At which strain along [0001] under uniaxial stress does Si3N4 (P6_3/m) reach a minimum direct gap of 4.62 eV, within 0.02 eV? We determine this by PBEsol calculations with VASP. The runs can only be carried out at the following settings: -2.4, -1.6, -0.8 and 0 %.

We begin with 0 %, which yields 4.38 eV. The first run used a setting at one end of the available range, and its result came out too low. Only settings on one side are left to try, so the next run uses -0.8 %. It gives 4.50 eV. Drawing a straight line through the last two results, we expect the target near -1.60 %. The closest setting we can use is -1.6 %. It gives 4.61 eV. Since this value is within the tolerance, we stop here, after three runs.